The aim is to find the biaxial strain in the (100) plane at which the mean nearest-neighbour distance of Al8GaInAs10 (Cm) reaches 2.4676 Å within 0.0030 Å. Each run uses PET-OMat-S in UPET 0.3.1. Only the settings -2, -1, 0, +1 and +2 % are available for calculation.

Run 1 is at 0 % and gives 2.4868 Å. The search has so far given a value that is too high. We used the fact that stretching a crystal usually moves its atoms apart to choose the next setting. That setting is -2 %. The result is 2.4617 Å.

The target lies between the results at -2 % and 0 %. The next run is at -1 %, between the two, and gives 2.4758 Å. The search stops at the neighbouring settings -2 % and -1 %. The target of 2.4676 Å lies between the two results. Neither of them is within the tolerance. We report -2 % as the closest, with 2.4617 Å. A straight-line estimate between the two gives about -1.6 %.